# The pressure at which ZnSnO2 (P4mm) reaches the target minimum direct gap

The task is to determine the pressure that brings the minimum direct gap of ZnSnO2 (P4mm) to 1.46 eV ± 0.03 eV, by calculations with PBEsol+D3 in PySCF. The crystal structures were relaxed beforehand with PBE+D3(BJ). No setting other than 0, 2, 4 and 6 GPa is available for a run.

Run one is made at 0 GPa and gives 1.74 eV. A value too high at the extreme setting leaves settings on one side only. Of these, 2 GPa comes next. Its result is 1.47 eV. This meets the tolerance. The search is complete.